Search among films with (11-20) faces that contain oxygen for a chosen ionisation energy

Among 11 films with (11-20) faces that contain oxygen, one is sought whose ionisation energy lies within 0.10 eV of 4.20 eV. Candidates are calculated one after the other, using PBEsol in VASP 6.6.1.

Earlier calculations provide these values of the mean nearest-neighbour distance:

| candidate | crystal structure | film | mean nearest-neighbour distance (Å) |
|---|---|---|---|
| La2LuYO6(11-20) | P3m1 | 7.5 Å | 2.1932 |
| CdAs2O6(11-20) | P-31m | 9.8 Å | 1.8403 |
| Y2ScAlO6(11-20) | P-6m2 | 7.0 Å | 1.9632 |
| MgCd2O3(11-20) | P3m1 | 6.9 Å | 2.0234 |
| ScAlO3(11-20) | R3m | 9.6 Å | 1.8743 |
| AlGaO3(11-20) | R3m | 9.2 Å | 1.8440 |
| CsInO2(11-20) | P6_3/mmc | 5.1 Å | 2.2665 |
| CoAgO2(11-20) | R-3m | 5.7 Å | 1.8915 |
| YCuSO(11-20) | R3m | 9.5 Å | 2.1481 |
| SrCaO2(11-20) | P-6m2 | 6.8 Å | 2.2724 |
| Li2Ga2S3O(11-20) | – | 8 Å, O at the surface | 2.0024 |

Among films with (11-20) faces that contain oxygen, those with a larger mean nearest-neighbour distance mostly have a lower ionisation energy. The search uses this as a guide. The first candidate is CdAs2O6(11-20). Its ionisation energy comes out at 7.67 eV. The result is above the target. The next candidate should have a larger mean nearest-neighbour distance. La2LuYO6(11-20), at 2.1932 Å, gives 4.20 eV. The crystal meets the target. No further candidates are needed.